For Ge2SiN4 (spinel), the biaxial strain in the (001) plane is sought that gives a volume per atom of 8.96 Å³, with a tolerance of 0.01 Å³. All runs use LDA in CP2K 2026.2. Calculations can be carried out at the following settings only: -2.25, -1.5, -0.75 and 0 %.

At 0 % the first result is 9.13 Å³.

The current result is too high. It is known that stretching a crystal usually gives it more volume, so the search moves to -1.5 %, where the value is 8.96 Å³.

The value is within the tolerance, which ends the search after two runs.